The target is a transverse strain of 0.4 % for CsSnBr3 (cubic perovskite), with a tolerance of 0.1 %. The strain along [110] under uniaxial stress is varied, and each setting is calculated with PBE in the unnamed plane-wave code. Only the values -2, -1, +1 and +2 % can be sampled in the calculations.

A first run at -2 % yields 0.7 %. The value is too high at this point. We moved to +1 %, since a crystal that is stretched in one direction usually shrinks across it. The new value is -0.4 %. The last two runs, joined by a straight line, point to about -1.2 %. At -1 %, the nearest available setting, the result is 0.4 %. This result lies close enough to the target of 0.4 %. The search stops after three runs.